Choosing the biaxial strain in the (010) plane at which SiO2 (C2/c) attains a required in-plane stress

For SiO2 (C2/c), which biaxial strain in the (010) plane gives an in-plane stress of -1.822 GPa, within 0.200 GPa? We answer this with calculations in LAMMPS, using Tersoff. Only the settings -1.6, -0.8, +0.8 and +1.6 % are available for calculation.

Starting at +1.6 %, we obtain 1.906 GPa. The current value is too high. It is known that more stretching needs more tensile stress, so the appropriate next step is -0.8 %, for which the value is -0.957 GPa.

From the last two runs, a linear estimate places the target near -1.53 %. The run at -1.6 %, the nearest available, yields -1.936 GPa. The value lies inside the tolerance, so the search finishes with three runs.